This search looks through 12 crystals of three elements for a band gap of 1.32 eV, within 0.20 eV. I ran HSE06+D3(BJ) calculations in VASP 6.6.1 for one candidate after another. The crystal structures were relaxed beforehand with PBEsol.

I list the candidates with their mean atomic mass, which was available before the search.

| candidate | mean atomic mass (u) |
|---|---|
| LaAlO3 (R-3c) | 43 |
| Ga3AlAs4 (P3m1) | 67 |
| AlInO3 (R3c) | 38 |
| Si3GeO8 (P3) | 24 |
| La2TeS2 (I4/mmm) | 94 |
| InAlN2 (P-4m2) | 42 |
| Al3SbAs2 (P3m1) | 59 |
| Ga3InSb4 (P-43m) | 101 |
| AlGa2N3 (P3m1) | 35 |
| LiZnSb (P6_3mc) | 65 |
| RbNaS (P4/nmm) | 47 |
| Zn2TeSe (Pmn2_1) | 84 |

To choose among the candidates, I rely on earlier results for crystals of three elements, which show that those with a higher mean atomic mass mostly have a smaller band gap.

I started with AlInO3 and obtained 4.13 eV. To bring the value down, I picked Ga3AlAs4, with a higher mean atomic mass (67 u), and got 1.46 eV. With this result inside the tolerance, I have found the crystal, after two runs.